A crystal with an estimated Vickers hardness of 21 GPa within 1 GPa is sought among 9 crystals that contain carbon. The calculations, performed one candidate at a time, employ PBE in VASP 6.6.1. Earlier calculations provide the bulk modulus for every candidate, as summarised in the following table.

| candidate | bulk modulus (GPa) |
|---|---|
| SiSn3C4 (P-43m) | 142.27 |
| SiGe2C3 (Cm) | 166.27 |
| Sn5C3 (P-43m) | 79.13 |
| Si4Ge3C (P-43m) | 91.72 |
| Si7C (I-42m) | 108.04 |
| SiC (P6_3mc) | 212.93 |
| Si2SnC3 (Imm2) | 178.91 |
| Ge5C3 (P-43m) | 121.69 |
| Si9C (I-4) | 103.61 |

For crystals that contain carbon, prior data suggest that the bulk modulus and the estimated Vickers hardness rise together: a higher bulk modulus mostly coincides with a higher estimated Vickers hardness. This relation is used to guide the search. Calculation of the estimated Vickers hardness of Si7C, the first candidate, gives 11 GPa. This result is too low, so a crystal with a higher bulk modulus is chosen next: SiGe2C3, with a bulk modulus of 166.27 GPa. It gives 20 GPa. This crystal is therefore the one sought, and the search ends after two runs.